# Dependence of the mean nearest-neighbour distance of Sr2HfTiO6 (Pmm2) on biaxial strain in the (001) plane

Target: mean nearest-neighbour distance of Sr2HfTiO6 (Pmm2) equal to 2.061 Å (tolerance 0.004 Å). Varied: biaxial strain in the (001) plane. Method: r2SCAN, VASP. Runs exist for -3, -1.5, 0, +1.5 and +3 % only. Other settings are not covered.

The search starts at 0 %, which gives 2.103 Å. Value so far: too high. Physically, stretching a crystal usually moves its atoms apart. The search therefore moves to −1.5 %, with the result 2.084 Å.

The last two runs, joined by a straight line, give an estimate of −3.3 %. At −3 %, the nearest setting available, the result is 2.058 Å. This is within the tolerance, and the search ends.